## How the mean nearest-neighbour distance of MgCuSb (half-Heusler) depends on biaxial strain in the (001) plane

The question is at which biaxial strain in the (001) plane the mean nearest-neighbour distance of MgCuSb (half-Heusler) reaches 2.6569 Å, within 0.0020 Å. I answered it with PBEsol calculations in VASP. At the moment the only settings I can compute are -1.5, 0, +1.5 and +3 %.

The first run, at 0 %, gives 2.6702 Å. The current value is too high. The relevant fact here is that stretching a crystal usually moves its atoms apart. Following it, the next setting is -1.5 %. That run gives 2.6563 Å. This is close enough to 2.6569 Å. The search ends after two runs. For exactly 2.6569 Å, interpolation between the runs gives about -1.44 %.